Let me now determine at which uniaxial strain along x the band gap of AlN (wurtzite) equals 4.30 eV to within 0.01 eV. I calculate it with PBE, running the unnamed code. Keep in mind that the only settings I am able to compute are -3, -2.4, -1.8, -1.2, -0.6 and 0 %.

The first run, at 0 %, gives 4.03 eV. My first run used a setting at one end of the range, and the value came out too low. That leaves settings on one side only, so I try -0.6 % next, which gives 4.10 eV. Drawing a straight line through the last two results, I expect the target near -2.31 %. I take the closest available setting, -2.4 %, and get 4.30 eV. This is close enough to the target of 4.30 eV, and the search ends after three runs.